**Searching among point defects in crystals that contain selenium for a set value of change in volume per atom**

Among 10 point defects in crystals that contain selenium, which one has a change in volume per atom of 2.3 %? The tolerance is 0.2 %. Candidates are calculated one after another with r2SCAN+D3(BJ) in VASP 6.6.1.

Earlier calculations provide one distance to the site's neighbours per candidate. The table lists these values.

\begin{tabular}{lrrr}
\hline
candidate & crystal structure & defect & mean distance to neighbours (Å) \\
\hline
W2Se3S & P3m1 & Cl-doped, cell of 24 atoms & 2.534 \\
GaInTeSe & R3m & Bi-doped, cell of 28 atoms & 2.688 \\
HfPtTeSe3 & Pm & 8.33\% I & 2.826 \\
WMoSe4 & Pmma & Cl-doped, cell of 24 atoms & 2.525 \\
GaIn3Se4 & P3m1 & Hg-doped, cell of 32 atoms & 2.706 \\
TaWSe2S2 & P-6m2 & P-doped, cell of 24 atoms & 2.388 \\
ZrSnSe4 & P-3m1 & Ga-doped, cell of 24 atoms & 2.625 \\
Pt4Te3Se5 & P3m1 & 20\% Bi & 2.726 \\
Mg2Al2Se5 & P-3m1 & Zn-doped, cell of 36 atoms & 2.446 \\
TiSe2 & CdI2 type & 25\% As & 2.614 \\
\hline
\end{tabular}

Earlier results for point defects in crystals that contain selenium show that those with a larger distance to the site's neighbours mostly have a larger change in volume per atom. This trend guides the choice of candidates.

1. The first candidate is Cl-doped W2Se3S. Its change in volume per atom comes out as 0.4 %.
2. The value is below the target. The next candidate needs a larger distance to the site's neighbours. Bi-doped GaInTeSe has 2.688 Å and gives -0.4 %.
3. For Bi-doped GaInTeSe, the result went the wrong way. The distance to the site's neighbours alone does not determine the outcome. Since the value is too low, we picked HfPtTeSe3 with 8.33% I, which has a larger distance to the site's neighbours of 2.826 Å. The result is 2.2 %.

This crystal fulfils the target of 2.3 %. The search is complete.